# Control of the volume per atom of KLaSi4 (Pmmm) through the biaxial strain in the (100) plane

To find the biaxial strain in the (100) plane that gives KLaSi4 (Pmmm) a volume per atom of 23.3 Å³ within 0.1 Å³, I ran a series of PBE calculations with GPAW 26.7.0. I could run the calculations only at the following settings: 0, +1, +2 and +3 %.

My first calculation was made at 0 % and gave 23.0 Å³. The last result was too low, and because stretching a crystal usually gives it more volume, the following run used +2 %. It returned 23.7 Å³. According to a linear estimate, the target lies at about +0.9 %. The run at +1 %, as close to this as the settings allow, gave 23.3 Å³. This falls within the tolerance, and the search was complete.